Task: find, among 11 films that contain zirconium, a crystal whose density of states near the Fermi level is 0.669 states/eV per atom (tolerance 0.030 states/eV per atom). Method: PBEsol, program: GPAW 26.7.0, one candidate per run.

Earlier calculations give the mean nearest-neighbour distance for each candidate, as listed below.

```
candidate        crystal structure                     film  mean nearest-neighbour distance (Å)
ZrWC2(11-20)                 P-6m2                    9.1 Å                               2.1253
ZrSi(001)                     Pnma                    5.3 Å                               2.5541
Zr5Ti3Nb2(100)                   –   8 Å, Nb at the surface                               2.8111
ZrHf2C3(001)                  Immm                   19.6 Å                               2.2724
Zr3Nb3Al2(0001)                  –  10 Å, Nb at the surface                               2.8030
Zr2Hf2ZnAg(110)                  –   9 Å, Ag at the surface                               2.8360
BaZrPI(11-20)                  R3m                    6.1 Å                               2.7733
Zr2SiGe(100)                Pmn2_1                    3.8 Å                               2.6032
ZrHfC2(11-20)                 R-3m                    4.9 Å                               2.2582
Zr2Fe3Rh5(110)                   –  10 Å, Zr at the surface                               2.5694
ZrTaSi4(110)                  F222                    8.5 Å                               2.5460
```

Within films that contain zirconium, earlier results show that candidates with a larger mean nearest-neighbour distance mostly have a higher density of states near the Fermi level. The next candidate is chosen accordingly.

For Zr5Ti3Nb2(100), the first candidate, the calculated density of states near the Fermi level is 1.360 states/eV per atom. Too high. Next is a crystal with a smaller mean nearest-neighbour distance, namely ZrHf2C3(001) (2.2724 Å), which gives 0.279 states/eV per atom. A line through the last two points meets the target at a mean nearest-neighbour distance of about 2.4668 Å. ZrTaSi4(110), with 2.5460 Å, lies closest and yields 0.504 states/eV per atom. A straight line through the last two results puts the target at a mean nearest-neighbour distance of about 2.7466 Å. Of the remaining candidates, BaZrPI(11-20) comes nearest (2.7733 Å). It gives 0.693 states/eV per atom. The tolerance is met, and the search ends with this crystal.